**Selecting from crystals of space group P-43m that contain sulfur by effective hole mass**

Using VASP 6.6.1 with PBEsol, we calculate the effective hole mass of 9 crystals of space group P-43m that contain sulfur, one at a time, until one reaches 0.745 mₑ within 0.020 mₑ.

From earlier calculations, the candidates have the following values of minimum direct gap.

```json
[
  {"candidate": "Li3NbS4", "minimum direct gap (eV)": 3.073},
  {"candidate": "NbCu3S4", "minimum direct gap (eV)": 2.104},
  {"candidate": "VCu3S4", "minimum direct gap (eV)": 1.408},
  {"candidate": "Mg3Ag2S4", "minimum direct gap (eV)": 1.091},
  {"candidate": "Cd4TeS3", "minimum direct gap (eV)": 0.625},
  {"candidate": "TaCu3S4", "minimum direct gap (eV)": 2.319},
  {"candidate": "Cd4SeS3", "minimum direct gap (eV)": 0.841},
  {"candidate": "Zn3CdS4", "minimum direct gap (eV)": 1.717},
  {"candidate": "Zn4SeS3", "minimum direct gap (eV)": 1.789}
]
```

In earlier results for crystals of space group P-43m that contain sulfur, candidates with a larger minimum direct gap were mostly those with a larger effective hole mass. This informs which one we try next.

1. The first candidate is VCu3S4, with an effective hole mass of 0.692 mₑ.
2. Since the value falls short, we try Zn3CdS4, whose minimum direct gap is larger at 1.717 eV. It gives 0.355 mₑ.
3. The result for Zn3CdS4 moved away from the target, against the rule of thumb, so the minimum direct gap is not all that counts. We continue the search. Since the value falls short, we try TaCu3S4, whose minimum direct gap is larger at 2.319 eV. It gives 0.761 mₑ.

This crystal is the one we were looking for, and the search ends here after three runs.